## Searching crystals that contain silicon for a target density

Below, 12 crystals that contain silicon are examined one at a time until one has a density within 0.200 g/cm³ of 3.033 g/cm³. Each density is calculated with PET-OMAD-S in UPET 0.3.1.

For all candidates the mean atomic mass is already known. It is listed here.

```
candidate  structure  mean atomic mass (u)
TiVWSi6           P2                    50
Si3Ge4Sn       I-42m                    62
HfSi2Ge3          Cm                    75
GeSiC2          C2/m                    31
ZrHfSi4N8         Pm                    35
Zr2SiGe         Immm                    71
TaSiGe        P4/nmm                    94
Si2C          C222_1                    23
TiNiRuSi2      I-4m2                    53
HfSi2           Cmcm                    78
BaNaSi4         P2/m                    45
SiPbP2         I-42d                    74
```

In earlier results for crystals that contain silicon, the density was mostly higher when the mean atomic mass was higher. The next candidate is chosen with this in mind.

First we calculate BaNaSi4, which gives 3.239 g/cm³.

The value is too high, which points to a lower mean atomic mass. The next choice, ZrHfSi4N8 at 35 u, yields 4.789 g/cm³.

With ZrHfSi4N8 the value moved the wrong way, despite its mean atomic mass. Other factors matter too, and the search goes on. Since the result exceeds the target, the next choice is Si2C, whose mean atomic mass of 23 u is lower. It yields 3.107 g/cm³.

That matches the target of 3.033 g/cm³, so this crystal is the one sought.